Question: for which pressure is the density of Ge4TeSe3 (R3m) equal to 6.12 g/cm³, within 0.04 g/cm³? I settle it with calculations at the PBEsol level in VASP. Runs are only possible at 0, 2, 4 and 8 GPa.

At 0 GPa I obtain 5.88 g/cm³. With the value too low, I use the fact that pressure raises the density and pick 4 GPa next. This gives 6.32 g/cm³. A linear estimate from the last two runs puts the target at about 2.2 GPa. I use the nearest setting, 2 GPa, and obtain 6.11 g/cm³. That is close enough to the target of 6.12 g/cm³, and I stop.